For BN (P6_3/mmc), the question is what biaxial strain in the plane normal to [001] gives a volume per atom of 8.56 Å³, within 0.03 Å³. Runs at different settings were calculated in the unnamed plane-wave code with PBEsol. No settings other than -3, -1.8, -1.2, -0.6 and 0 % can be used in the calculations.

The search starts at -1.8 %, where the result is 8.38 Å³. Because stretching a crystal usually gives it more volume, and the value at this point is too low, it makes sense to move to -1.2 %. This run gave 8.48 Å³.

A linear estimate from the last two runs gives about -0.72 %. The next run is therefore made at -0.6 %, the nearest available setting, and gives 8.58 Å³. This is within the tolerance of the target, so the search ends here.

For reference, the runs described so far are summarised below in the order in which they were done.

```
strain (%)  volume per atom (Å³)
-1.8                        8.38
-1.2                        8.48
-0.6                        8.58
```